## How to tune the density of InAlN2 (R3m) through the biaxial strain in the (0001) plane

We look for the biaxial strain in the (0001) plane at which InAlN2 (R3m) has a density of 5.83 g/cm³. A result within 0.02 g/cm³ of this counts as a match. All runs use PET-OMAD-S+D3(BJ) in UPET 0.3.1. We cannot choose any setting we like here. The only ones we can run are -3, -1.5, 0, +1.5 and +3 %.

To start, we run the calculation at 0 %. It gives 5.56 g/cm³. At this point the result is too low. Here a basic fact helps us: stretching a crystal usually lowers its density. Following it, we choose -3 % for the next run and obtain 5.82 g/cm³. We have reached 5.83 g/cm³ within the tolerance, and the search ends here.